The task is to find, among 15 crystals that contain phosphorus, a crystal with an elastic constant C33 of 187 GPa, within 9 GPa. Candidates are calculated one after another with SevenNet-l3i5 in SevenNet. The formation energy of each candidate is known from earlier calculations and is listed in the following table.

| candidate | formation energy (eV/atom) |
|---|---|
| Al4GaSb3P2 (R3m) | -0.2868 |
| AlInAsP (P3m1) | -0.3804 |
| In3SbAsP (P3m1) | -0.1644 |
| In4SbAs2P (R3m) | -0.1806 |
| YInP2 (P4/mmm) | -0.7736 |
| Al3As2P (P3m1) | -0.5493 |
| Ta2VWP4 (P3m1) | -0.8186 |
| ZrFeP (P-62m) | -1.0460 |
| AlIn4P5 (R3m) | -0.2880 |
| Ga3SbAsP (P3m1) | -0.2628 |
| AlGa6As4P3 (R3m) | -0.3942 |
| Mn3Ni3BiP2 (P-6) | -0.2834 |
| Mg3Ag2P2Se (P4/mmm) | -0.4649 |
| Nb4BPTe2 (P-3m1) | -0.5539 |
| ZrZnP (P-62m) | -0.6544 |

In earlier results for crystals that contain phosphorus, the formation energy and the elastic constant C33 mostly move in opposite directions: a higher formation energy goes with a lower elastic constant C33. This is used to select the next candidate.

Starting with Al3As2P, the elastic constant C33 is found to be 133 GPa.

This is too low, so a crystal with a lower formation energy is chosen next: ZrZnP, with a formation energy of -0.6544 eV/atom. It gives 181 GPa.

Since this is within the tolerance, this crystal is the one that was looked for.